## Matching a wanted surface energy among films with (0001) faces

Which of 9 films with (0001) faces has a surface energy of 2.934 J/m², within 0.060 J/m²? We calculate the surface energy for one candidate at a time, with PBEsol in SIESTA. For each candidate, the mean nearest-neighbour distance comes from earlier calculations. They are listed here.

| candidate | crystal structure | film | mean nearest-neighbour distance (Å) |
|---|---|---|---|
| Lu2O3(0001) | P-3m1 | 5.6 Å | 2.228 |
| Cd(0001) | hcp | 7.9 Å | 3.018 |
| In2O3(0001) | R-3c | 9.8 Å | 2.103 |
| Li2AgP(0001) | P6_3/mmc | 3.8 Å | 2.526 |
| LiAg2(0001) | P-3m1 | 6.9 Å | 2.691 |
| Ti3Ag(0001) | P6_3/mmc | 4.8 Å | 2.745 |
| Sb(0001) | R-3m | 11.0 Å | 2.941 |
| Si3N4(0001) | P6_3/m | 5.9 Å | 1.676 |
| HfCu2P2(0001) | P-3m1 | 12.1 Å | 2.320 |

For films with (0001) faces, earlier results point one way. When the mean nearest-neighbour distance is larger, the surface energy is mostly lower. That helps decide which candidate to try.

The first candidate is LiAg2(0001). Its surface energy comes out at 0.960 J/m². The result is below the target. We turn to a crystal with a smaller mean nearest-neighbour distance: In2O3(0001), at 2.103 Å. Its result is 1.245 J/m². That is too low. So the next crystal should have a smaller mean nearest-neighbour distance. We pick Si3N4(0001), with 1.676 Å. It gives 2.904 J/m². This crystal is the one that was sought, and the search stops.